### Control of volume per atom in SiGe9 (I-4m2) by biaxial strain in the (001) plane

The objective is a volume per atom of 23.55 Å³ for SiGe9 (I-4m2), to within 0.07 Å³, by adjusting the biaxial strain in the (001) plane. Each run is a PET-OMat-S calculation in UPET 0.3.1. Calculations are available only at the following settings: -2.4, -1.2, 0, +1.2 and +2.4 %.

An initial run is made at -1.2 % and gives 23.16 Å³. The value so far is too low. Since stretching a crystal usually gives it more volume, the next run uses 0 %, which gives 23.53 Å³. The result is close enough to the target, and the search stops after two runs.